Below, the share of Li replaced by Cs is varied for LiF (rock salt) until its transverse speed of sound lies within 0.4 km/s of 3.7 km/s. The calculations were done in Quantum ESPRESSO with PBEsol. Keep in mind that runs exist for 0, 25, 75 and 100 % only.

We start at 100 %, which gives 1.5 km/s.

The first run was made at an extreme setting, and the result was below the target. Only one side of the range is left to try. With 25 % the value is 2.4 km/s.

We are closer but not yet there, so the next run goes further, to 0 %, and gives 4.4 km/s.

The target of 3.7 km/s lies between the results for 0 % and 25 %, two neighbouring settings, and neither comes close enough. The best available is 0 % at 4.4 km/s. Interpolating linearly between them puts the target at roughly 9 %.